The aim is to find the share of Ga replaced by Al at which the lattice parameter c of Ga8As7P (Cm) reaches 13.9981 Å, to within 0.0030 Å. The lattice parameter c is calculated with MACE-MPA-0 in MACE. Calculations are available only at the following settings: 0, 25, 62.5, 75 and 100 %.

The search begins at 62.5 %, which gives 13.9641 Å. That falls short of the target, but one point alone does not indicate which way to go. A second run at 25 % gives 13.9775 Å.

That moved towards the target without reaching it, so the search goes further, to 0 %, which gives 13.9961 Å. As this falls within the tolerance, the search is complete.

The table below lists every run described above, in the order in which it was carried out.

| share replaced (%) | c (Å) |
|---|---|
| 62.5 | 13.9641 |
| 25 | 13.9775 |
| 0 | 13.9961 |